Search over pressure for a target lattice parameter c in Ga2TeSe (P-6m2)

Our aim was to locate the pressure at which Ga2TeSe (P-6m2) has a lattice parameter c of 15.2116 Å, allowing a deviation of 0.0500 Å, and we did this through a series of PBE+D3(BJ) calculations in VASP. The calculations could only be carried out at 0, 2, 4 and 8 GPa, so the answer has to be read from these settings.

At 2 GPa, the first calculation returned 15.7842 Å. The value obtained so far was too high, and since pressure usually shortens the lattice parameters, the search moved to 8 GPa, which gave 15.1792 Å. Since this is within the tolerance, the search was complete.